The task is to find, among 14 crystals that contain sodium, one with a volume per atom of 28.0 Å³ ± 0.6 Å³. Candidates are calculated one by one with SevenNet-0 in SevenNet 0.13.0.

Known beforehand is the mean atomic mass of every candidate:

```
candidate     structure  mean atomic mass (u)
NaMnP            P4/nmm                    36
Na6BiP            P-6m2                    47
Na2In            I4/mcm                    54
Na3YF6            Fm-3m                    27
KNaGa2O4             P1                    33
Na2TaNbSe6           R3                    79
NaHf2BiO6          P4mm                    68
Na3Ti2CoO6         C2/m                    27
NaLiNb2S6           R32                    41
NaNbO2            P-3m1                    37
NaLi3H8Cl4O4       C2/m                    13
Na2ZnGe            Cmcm                    46
Na6BiP             R-3m                    47
Na5LiF6           P-3m1                    20
```

Among crystals that contain sodium, those with a higher mean atomic mass mostly have a larger volume per atom. Earlier results show this. The search uses it.

First comes NaLiNb2S6, with a volume per atom of 21.0 Å³. The value is too low. So the next pick is Na2In, whose mean atomic mass is higher, at 54 u. It gives 32.4 Å³. This is above the target. A candidate with a lower mean atomic mass is needed, and Na2ZnGe (46 u) is chosen. It gives 23.9 Å³. The result lies below the target. Next is Na6BiP (P-6m2), with a higher mean atomic mass of 47 u. It gives 27.9 Å³. This crystal is the one sought. No further candidates need checking.